Search among films that contain titanium for a crystal with a given surface energy

Candidates from 13 films that contain titanium are calculated one by one with CHGNet 0.3.0 in the chgnet package until one has a surface energy of 0.589 J/m² within 0.030 J/m². The mean nearest-neighbour distance of each candidate, known from earlier calculations, is listed below.

```
candidate,crystal structure,film,mean nearest-neighbour distance (Å)
TiO(100),C2/m,14.1 Å,1.968
ZrTi4N5(001),I4/m,4.3 Å,2.044
TiRuO4(100),Cmmm,9.7 Å,1.940
TiPdGe(10-10),P-62m,18.9 Å,2.575
TiSiGe(010),Fdd2,8.5 Å,2.610
Ti2O3(0001),R-3c,6.9 Å,1.923
TiO2(10-11),P6_222,3.9 Å,1.885
TiNi(010),P2_1/m,6.0 Å,2.480
TiCo(110),CsCl type,12.7 Å,2.435
TiVO4(100),I-4m2,5.6 Å,1.863
Ti2Pd3(001),Cmcm,9.1 Å,2.630
TiCoSi(10-10),P-62m,10.3 Å,2.393
TiIrO4(100),Cmmm,9.6 Å,1.950
```

The choice uses the trend found earlier for films that contain titanium: a larger mean nearest-neighbour distance mostly comes with a higher surface energy.

We start with TiRuO4(100), whose surface energy comes out as 0.630 J/m². Too high. The next candidate has a smaller mean nearest-neighbour distance: TiO2(10-11), at 1.885 Å, gives 0.580 J/m². This crystal matches the target of 0.589 J/m² within tolerance and is the one sought, found after two runs.